We want the biaxial strain in the (0001) plane at which the minimum direct gap of LaLuSO2 (P3m1) comes to 2.60 eV, give or take 0.01 eV, and we are finding it with PBE in SIESTA. We can carry out the calculations at -1.5, -0.75, 0, +0.75 and +1.5 %, and at no other settings.

Starting from 0 %, we get 2.66 eV. That is too high, and one run doesn't tell us which way to go, so we tried -1.5 % next. It gives 2.71 eV. From the last two points, a straight line hits the target at roughly +1.80 %. The closest setting on offer is +1.5 %, with a result of 2.60 eV. That is within the tolerance, so the search ends here after three runs.